Here we look for a crystal among 15 crystals that contain arsenic with a Young's modulus of 190 GPa, within 7 GPa, calculating the Young's modulus with PET-OMAD-S in UPET 0.3.1 candidate by candidate. The volume per atom of each candidate comes from earlier calculations and is collected in the following table.

```json
[
  {"candidate": "Ga2In4AsP5 (Pm)", "volume per atom (Å³)": 24.0},
  {"candidate": "GaAl3As4 (P-43m)", "volume per atom (Å³)": 22.9},
  {"candidate": "KLaAl2As2 (Pm)", "volume per atom (Å³)": 30.5},
  {"candidate": "VZn2InAs4 (I-4)", "volume per atom (Å³)": 23.3},
  {"candidate": "AlGa2InSbAs3 (Cm)", "volume per atom (Å³)": 25.5},
  {"candidate": "B4As3N (P-43m)", "volume per atom (Å³)": 11.5},
  {"candidate": "Cd2Sn2AsP3 (Pc)", "volume per atom (Å³)": 25.8},
  {"candidate": "Al2GaSb2As (I-4m2)", "volume per atom (Å³)": 26.7},
  {"candidate": "Al2InAs2P (I-4m2)", "volume per atom (Å³)": 23.6},
  {"candidate": "AlGaIn2AsP3 (Cm)", "volume per atom (Å³)": 23.3},
  {"candidate": "B3SbAs2 (I-4m2)", "volume per atom (Å³)": 15.0},
  {"candidate": "ZrHf3As3C (Amm2)", "volume per atom (Å³)": 17.6},
  {"candidate": "Nb4AsP3 (C2)", "volume per atom (Å³)": 16.0},
  {"candidate": "Li4Zn3CdAs4 (P-43m)", "volume per atom (Å³)": 17.7},
  {"candidate": "AlIn2BAs4 (Cm)", "volume per atom (Å³)": 22.8}
]
```

As a guide, earlier results show that crystals that contain arsenic with a larger volume per atom mostly have a lower Young's modulus.

1. The search starts with Li4Zn3CdAs4, which gives 94 GPa.
2. Since the result is below the target, a crystal with a smaller volume per atom comes next. B4As3N, at 11.5 Å³, gives 322 GPa.
3. A straight line through the last two results puts the target at a volume per atom of about 15.1 Å³. Of the candidates left, B3SbAs2 comes nearest, at 15.0 Å³, and gives 213 GPa.
4. The last two results, joined by a straight line, suggest a volume per atom of about 15.7 Å³. Next is therefore Nb4AsP3, at 16.0 Å³, the nearest remaining candidate, giving 228 GPa.
5. With Nb4AsP3, the result went the wrong way. The volume per atom alone does not decide the outcome, and the search carries on. Since the result is above the target, a crystal with a larger volume per atom comes next. ZrHf3As3C, at 17.6 Å³, gives 187 GPa.

The result falls within the tolerance, so this crystal is the answer and no more candidates need checking.